Goal: among 11 crystals of space group P4/mmm, one with a formation energy of -0.63 eV/atom, within 0.10 eV/atom. Candidates run one by one with MACE-MPA-0 in MACE. Earlier calculations give the mean nearest-neighbour distance of each candidate:

| candidate | mean nearest-neighbour distance (Å) |
|---|---|
| NbCrSiC | 2.2601 |
| LuYSc2O6 | 2.1624 |
| Ce2AlBiO6 | 2.1275 |
| Sr3Zr2RuO9 | 2.2080 |
| Mg2AgPt | 2.7870 |
| LiScNb2O6 | 2.1481 |
| SrZnO2 | 2.4064 |
| CsNaAu2 | 3.1806 |
| ZrZn2Al | 2.8746 |
| MnFe2Co9 | 2.5086 |
| EuNb2O6 | 2.0735 |

Among crystals of space group P4/mmm, a larger mean nearest-neighbour distance has mostly gone with a higher formation energy in earlier results. The choice follows this.

Start with ZrZn2Al. Its formation energy is -0.40 eV/atom.

This is too high, so a crystal with a smaller mean nearest-neighbour distance is taken next: Mg2AgPt, whose mean nearest-neighbour distance is 2.7870 Å. It gives -0.57 eV/atom.

This crystal meets the target of -0.63 eV/atom within tolerance. Search ends.